Among 15 crystals of space group C2/m, I searched for a formation energy of −1.425 eV/atom within 0.100 eV/atom, running r2SCAN in VASP 6.6.1 for one candidate at a time.

For reference, here is the volume per atom of every candidate, taken from earlier calculations:

```
candidate      volume per atom (Å³)
Na3Ti2CoO6                   10.447
Hf3N4                        13.009
Ba2SrCaLi4Bi4                30.351
ZrNb2N3                      11.273
Ag3SbTe4                     26.852
Ti2W3Si4                     14.488
Cd5HgTe6                     29.528
Ni2Pt2W                      13.442
YGaN2                        12.461
HfSi3O8                       8.852
Nb8CN7                       10.704
YScBN3                       10.961
Sc5Al2Sb7                    25.256
ScTaO4                       13.764
NbWGe4                       15.609
```

Previous results for crystals of space group C2/m say that a larger volume per atom mostly means a higher formation energy, at least within this group. The search relies on that.

The first run, for NbWGe4, gives −0.079 eV/atom. The result is too high. HfSi3O8, whose volume per atom is 8.852 Å³ and so smaller, gives −3.025 eV/atom. From a straight-line estimate the target should lie at a volume per atom of about 12.522 Å³. Next is YGaN2 (12.461 Å³), giving −1.012 eV/atom. Fitting a line through the last two results gives a volume per atom of roughly 11.721 Å³. Of the remaining crystals, ZrNb2N3 comes closest with 11.273 Å³, and gives −1.455 eV/atom. This crystal meets the target within the tolerance. Total: four runs.